Matching a wanted minimum optical phonon frequency within crystals of two elements

We search 9 crystals of two elements for a minimum optical phonon frequency of 154.90 cm⁻¹, within 4.00 cm⁻¹. Each candidate is calculated in turn with r2SCAN+rVV10 in VASP.

The table below gives the volume per atom of every candidate. These values come from earlier calculations.

```
candidate  structure  volume per atom (Å³)
Se2C          rutile                30.527
CuCl2           C2/m                21.051
SnSe            Pnma                27.157
Sb2Se3          Pnma                27.781
CuBr          P4/nmm                21.381
NiMo         WC type                13.121
MoO3          P2_1/m                12.300
SnO           P4/nmm                17.159
SrO           P4/nmm                16.250
```

Earlier results for crystals of two elements show that those with a larger volume per atom mostly have a lower minimum optical phonon frequency. This guides the choice of candidate.

The search begins with CuCl2, which gives a minimum optical phonon frequency of 99.16 cm⁻¹.

This is too low. So a crystal with a smaller volume per atom is next: NiMo, with a volume per atom of 13.121 Å³. It gives 154.50 cm⁻¹.

This meets the target of 154.90 cm⁻¹, so the search ends here.